# Selecting from crystals that contain strontium by Debye temperature

The Debye temperature should be 272.9 K, within 10.0 K. Candidates: 11 crystals that contain strontium, calculated in turn with SevenNet-0 in SevenNet.

Each candidate's mean nearest-neighbour distance is already known from earlier calculations, as listed below.

```json
[
  {"candidate": "KSrFe4As4 (C2/m)", "mean nearest-neighbour distance (Å)": 2.5189},
  {"candidate": "SrHf2PbO6 (Amm2)", "mean nearest-neighbour distance (Å)": 2.1681},
  {"candidate": "SrPb2F6 (P-3m1)", "mean nearest-neighbour distance (Å)": 2.5554},
  {"candidate": "Sr4TaNbAl2O12 (I4/mmm)", "mean nearest-neighbour distance (Å)": 2.1009},
  {"candidate": "Sr2NbSnO6 (P4/mmm)", "mean nearest-neighbour distance (Å)": 2.2220},
  {"candidate": "SrAgSCl (P4/nmm)", "mean nearest-neighbour distance (Å)": 2.8102},
  {"candidate": "BaSrHf2O6 (Cmmm)", "mean nearest-neighbour distance (Å)": 2.2326},
  {"candidate": "Sr2TiPbO6 (P4/mmm)", "mean nearest-neighbour distance (Å)": 2.1657},
  {"candidate": "KSrTi2O6 (P4/mmm)", "mean nearest-neighbour distance (Å)": 2.1356},
  {"candidate": "SrZrAl2O6 (P4/mmm)", "mean nearest-neighbour distance (Å)": 2.0002},
  {"candidate": "SrCaHf2O6 (P4/mmm)", "mean nearest-neighbour distance (Å)": 2.2266}
]
```

For crystals that contain strontium, earlier results link mean nearest-neighbour distance and Debye temperature: where the mean nearest-neighbour distance is larger, the Debye temperature is mostly lower. This sets the order of the search.

The search starts at Sr4TaNbAl2O12, which gives a Debye temperature of 592.1 K. Above target. Next is SrPb2F6, with a larger mean nearest-neighbour distance of 2.5554 Å: 257.7 K. From the last two results on a straight line, the target lies at about 2.5347 Å in mean nearest-neighbour distance. The run on KSrFe4As4 (2.5189 Å) gives 266.4 K. This crystal meets the target within the tolerance. The search stops here.